This memo tracks a search over 14 crystals of space group R-3m. Target maximum atomic spin moment: 3.00 μB, within 0.10 μB. Runs use PBE in VASP 6.6.1, one crystal at a time. Earlier runs already give the mean nearest-neighbour distance for all candidates. See the table.

| candidate | mean nearest-neighbour distance (Å) |
|---|---|
| CoAg | 2.7152 |
| Co2Ni4Pd | 2.4819 |
| MgCr4Te8 | 2.7425 |
| LaNd | 3.6815 |
| Ni3Pd2 | 2.5612 |
| MnW | 2.6520 |
| Ni4N | 2.1530 |
| Co3Pd3Sn2 | 2.6046 |
| Al4CoNi2Ru | 2.4948 |
| Zr2V3N5 | 2.1433 |
| PrY | 3.5788 |
| CdNiO2 | 2.1973 |
| Ni3Sn | 2.5130 |
| MgCuO2 | 2.1212 |

For crystals of space group R-3m, earlier results show a trend: those with a larger mean nearest-neighbour distance mostly have a larger maximum atomic spin moment. The search uses this.

Run 1 is Co2Ni4Pd. The maximum atomic spin moment comes out at 1.80 μB. The result is below target. We move to a larger mean nearest-neighbour distance and pick MgCr4Te8 (2.7425 Å). Result: 3.04 μB. This is the crystal in question, and the search is done.